## Searching crystals of space group P4_2/mnm for the desired mean nearest-neighbour distance

This section follows a search through 12 crystals of space group P4_2/mnm for a mean nearest-neighbour distance of 2.44 Å, with a tolerance of 0.03 Å, where each candidate was calculated in turn with PBEsol in VASP 6.6.1. The mean atomic mass, already known for each candidate, is listed in the following table.

```
candidate,mean atomic mass (u)
LuNi4As2,79.94
TiS2,37.33
Ta2ZnO6,58.14
Ta2Al,129.63
CdS,72.23
Na3AuO3,44.85
Be3B2O6,13.15
SiO2,20.03
TiO2,26.62
Ga3Re,98.84
Ga3Fe,66.25
Ge,72.63
```

Earlier results for crystals of space group P4_2/mnm show that those with a higher mean atomic mass mostly have a larger mean nearest-neighbour distance, and this guided the choice of candidates.

The first candidate is Ga3Re, whose mean nearest-neighbour distance comes out as 2.49 Å.

To bring the value down, the search moves to a lower mean atomic mass and takes LuNi4As2 (79.94 u), which gives 2.42 Å.

That matches 2.44 Å within the tolerance, so this crystal is the one being looked for.